# A target maximum zone-centre phonon frequency without LO shift among crystals of two elements

Among 14 crystals of two elements, the aim is to find one with a maximum zone-centre phonon frequency without LO shift of 537.07 cm⁻¹, within 30.00 cm⁻¹. The maximum zone-centre phonon frequency without LO shift is calculated with HSE06+D3(BJ) in the unnamed code, one candidate at a time. The mean nearest-neighbour distance of every candidate is known from earlier calculations. The following table collects these values.

```json
[
  {"candidate": "C5F4", "structure": "P2_1/c", "mean nearest-neighbour distance (Å)": 1.33},
  {"candidate": "V2O5", "structure": "P2_1/m", "mean nearest-neighbour distance (Å)": 1.67},
  {"candidate": "TaO2", "structure": "CdI2 type", "mean nearest-neighbour distance (Å)": 2.06},
  {"candidate": "GeO2", "structure": "CdI2 type", "mean nearest-neighbour distance (Å)": 1.90},
  {"candidate": "In2Se3", "structure": "Cmc2_1", "mean nearest-neighbour distance (Å)": 2.59},
  {"candidate": "SnS2", "structure": "P6_3/mmc", "mean nearest-neighbour distance (Å)": 2.58},
  {"candidate": "ZrS3", "structure": "P2_1/m", "mean nearest-neighbour distance (Å)": 2.32},
  {"candidate": "SnO2", "structure": "CdI2 type", "mean nearest-neighbour distance (Å)": 2.08},
  {"candidate": "GaSe", "structure": "C2/m", "mean nearest-neighbour distance (Å)": 2.43},
  {"candidate": "HfO2", "structure": "CdI2 type", "mean nearest-neighbour distance (Å)": 2.09},
  {"candidate": "SnS2", "structure": "R-3m", "mean nearest-neighbour distance (Å)": 2.55},
  {"candidate": "SeO2", "structure": "Aea2", "mean nearest-neighbour distance (Å)": 1.61},
  {"candidate": "SiO2", "structure": "CdI2 type", "mean nearest-neighbour distance (Å)": 1.78},
  {"candidate": "NiO2", "structure": "CdI2 type", "mean nearest-neighbour distance (Å)": 1.84}
]
```

Among crystals of two elements, a larger mean nearest-neighbour distance mostly goes with a smaller value of the maximum zone-centre phonon frequency without LO shift, according to earlier results. The search uses this relation. The calculation begins with C5F4 and yields 1724.37 cm⁻¹. The target lies below this value. The next crystal should have a larger mean nearest-neighbour distance, and SnS2 (P6_3/mmc), at 2.58 Å, is chosen. Its result is 387.29 cm⁻¹. A linear estimate based on the two most recent results suggests a mean nearest-neighbour distance of about 2.44 Å. The nearest remaining crystal is GaSe, whose mean nearest-neighbour distance is 2.43 Å. It gives 321.21 cm⁻¹. The rule of thumb fails for GaSe, whose result lies further from the target. Other factors besides the mean nearest-neighbour distance must play a role. The search proceeds. Since the result is too low, a candidate with a smaller mean nearest-neighbour distance is chosen. ZrS3 has a mean nearest-neighbour distance of 2.32 Å and gives 555.06 cm⁻¹. With this result the sought crystal is found. The search is complete.